### Identification of a crystal with a target Debye temperature among crystals of space group P-43m

Calculations with PET-OMat-S in UPET are used to search 11 crystals of space group P-43m for one with a Debye temperature of 265.7 K, within 6.0 K. Only one candidate is calculated at a time.

The table below lists the mean nearest-neighbour distance of the candidates, taken from earlier calculations.

```
candidate	mean nearest-neighbour distance (Å)
Mg3Cu3As4	2.5187
Cd4SeS3	2.5901
Na3CaYSe4	2.8273
Si3C5	1.7431
Ge3As4	2.5122
Lu3YNi4Sb4	2.7111
Mg3Cu3Sb4	2.6917
ErY3Ni4Sb4	2.7415
Na7LiSe4	2.8988
Ta3SiC4	1.9891
In3BP4	2.2443
```

Earlier results for crystals of space group P-43m show that those with a larger mean nearest-neighbour distance mostly have a lower Debye temperature. This is used to guide the choice of the next candidate.

1. Ta3SiC4 is calculated first. The result is 340.4 K.
2. A value above the target calls for a crystal with a larger mean nearest-neighbour distance. The choice falls on In3BP4 (2.2443 Å), which yields 349.3 K.
3. For In3BP4, the value departs from the target instead of approaching it, which shows that the mean nearest-neighbour distance is not the only factor. The search goes on. As the result is too high, Ge3As4 is taken next, its mean nearest-neighbour distance of 2.5122 Å being larger. The calculation gives 268.2 K.

This result is within the tolerance of the target, so the search among the crystals is complete.